### Search among crystals that contain sulfur for a crystal with a given effective electron mass

Among 12 crystals that contain sulfur, a crystal with an effective electron mass of 0.089 mₑ, within 0.020 mₑ, was sought. Candidates were calculated one after another using PBEsol+D3 in GPAW. These calculations started from structures that had already been relaxed with r2SCAN+D3(BJ).

Earlier calculations had already given band gap for every candidate. These values are listed below.

| candidate | structure | band gap (eV) |
|---|---|---|
| Hg2SeS | P2_1/m | 1.073 |
| Al4Se3S | P3m1 | 1.113 |
| Sn3Se5S | Cm | 0.677 |
| Ga4In4Se7S | P3m1 | 0.458 |
| GaInS2 | C2/m | 1.047 |
| Ga4Se3S | Cm | 1.052 |
| In4Se3S | P-6m2 | 0.402 |
| Ga7InSe7S | P3m1 | 0.810 |
| ZnPS3 | C2/m | 1.965 |
| H16C11S2 | P-1 | 1.700 |
| In4SeS3 | P1 | 1.108 |
| Ga2TeS | R3m | 0.594 |

Earlier results for crystals that contain sulfur showed that those with a larger band gap mostly had a larger effective electron mass. This guided the choice of candidates.

The search began with Ga7InSe7S, whose effective electron mass came out as 0.122 mₑ. Since the last result exceeded the target, Sn3Se5S was tried next, as its band gap of 0.677 eV was smaller. It gave 0.319 mₑ. The result for Sn3Se5S moved away from the target, against the rule of thumb, so band gap was not all that counted. The search continued. Since the last result exceeded the target, Ga2TeS was tried next, as its band gap of 0.594 eV was smaller. It gave 0.205 mₑ. To bring the value down toward the target, Ga4In4Se7S was taken next for its smaller band gap of 0.458 eV. The result was 0.113 mₑ. A straight line through the last two results put the target at a band gap of about 0.423 eV. Of the remaining candidates, In4Se3S came nearest, with 0.402 eV, and it gave 0.085 mₑ. With a result within the tolerance around the target of 0.089 mₑ, this crystal was taken as the match after five runs.